### Finding a crystal with a target elastic constant C13 among crystals of space group R-3m

To find an elastic constant C13 of 99 GPa, within 3 GPa, among 10 crystals of space group R-3m, I ran PBEsol calculations in the unnamed plane-wave code for one candidate after another. From earlier calculations, the mean nearest-neighbour distance is already available for all candidates:

```
candidate  mean nearest-neighbour distance (Å)
InCu3O2                                 1.9363
Sc4AlN5                                 2.1859
Hf2AlN                                  2.4025
Si4Ge                                   2.3593
K4PBr                                   3.2003
Pb2TeSe                                 3.1010
Hf2AlC                                  2.4321
Ca6As3P                                 2.8877
NaAsSe2                                 2.7676
TiTaGe2                                 2.5669
```

The choice of the next candidate is guided by earlier results for crystals of space group R-3m, in which a larger mean nearest-neighbour distance mostly coincided with a lower elastic constant C13. The calculation for K4PBr, the first candidate, gives 6 GPa. Since the result is below the target, I chose a crystal with a smaller mean nearest-neighbour distance, namely Sc4AlN5 (2.1859 Å), which gave 98 GPa. This crystal is accordingly the one that was being looked for, and no further candidates need to be examined.